Finding the biaxial strain in the (100) plane that gives Ti2SnPb3O9 (P4mm) a chosen minimum direct gap

Our task is to find the biaxial strain in the (100) plane at which Ti2SnPb3O9 (P4mm) has a minimum direct gap of 2.18 eV, within 0.02 eV. Calculations with PBEsol, run in Quantum ESPRESSO 7.5, will answer it. Only the settings -2, -1, 0, +1 and +2 % are open to calculation, and no values in between can be tried.

At 0 %, the starting point, the result is 2.11 eV. We are below the target, and one run cannot show the way. A second run, at +2 %, gives 2.25 eV. By a straight-line estimate from the two latest runs, we need about +1.0 %. The closest setting is +1 %, which gives 2.18 eV. This is within the tolerance, and the search ends here after three runs.